### Screening of crystals of three elements for a given volume per atom

We screen 15 crystals of three elements for a volume per atom of 25.158 Å³, with a tolerance of 0.600 Å³. Each calculation uses PET-OMAD-S+D3(BJ) in UPET and treats a single candidate. Each candidate is listed with its known mean atomic mass.

| candidate | mean atomic mass (u) |
|---|---|
| SiGe3O8 (C2/m) | 31.16 |
| Ga3InAs4 (P3m1) | 77.96 |
| WMo3O8 (P-6m2) | 49.97 |
| NaHS (R3m) | 18.69 |
| W4TeS7 (P3m1) | 90.62 |
| Ag2SO4 (Fddd) | 44.54 |
| TaVO5 (Pmn2_1) | 44.56 |
| Al5InP6 (P3m1) | 36.30 |
| Cd5Se2S3 (R3m) | 81.62 |
| CuSbS2 (Pnma) | 62.36 |
| AlB5N6 (P-62m) | 13.76 |
| NaSnP (P6_3mc) | 57.56 |
| MgZn2S3 (P3m1) | 41.87 |
| ScAlN2 (R-3m) | 24.99 |
| Hg6SeS5 (P-4m2) | 120.23 |

Earlier results for crystals of three elements show that a higher mean atomic mass mostly goes with a larger volume per atom. This trend guides the choice of candidates.

The first candidate is MgZn2S3. Its volume per atom comes out as 19.695 Å³. The result is too low. We therefore pick a crystal with a higher mean atomic mass: CuSbS2, at 62.36 u. It gives 19.111 Å³. CuSbS2 does not follow the trend. Its result moves away from the target, so the mean atomic mass is not the sole guide. The search goes on. Since the value is below the target, we try W4TeS7, with a higher mean atomic mass of 90.62 u. This gives 17.258 Å³. W4TeS7 departs from the expected trend. Its result lies further from the target. Other factors besides the mean atomic mass must matter. Since the value is below the target, we try Hg6SeS5, with a higher mean atomic mass of 120.23 u. This gives 25.095 Å³. This lies within the tolerance, so this crystal is the one looked for.